### Lattice parameter a of InS (I4/mmm) and the pressure required for a given value

The task is to find the pressure at which InS (I4/mmm) has a lattice parameter a of 3.9632 Å, to within 0.0020 Å. The answer is sought through r2SCAN calculations in VASP 6.6.1. The settings open to calculation are restricted to 0, 0.5, 1 and 1.5 GPa.

At 0 GPa, the starting point, the result is 3.9849 Å. Given that pressure usually shortens the lattice parameters, a value that is too high points towards 0.5 GPa. The run at that setting gives 3.9735 Å. Drawing a straight line through the two latest results gives roughly 0.95 GPa. The run is made at 1 GPa, the nearest available, and returns 3.9631 Å. This falls within the tolerance of the target, so the search ends.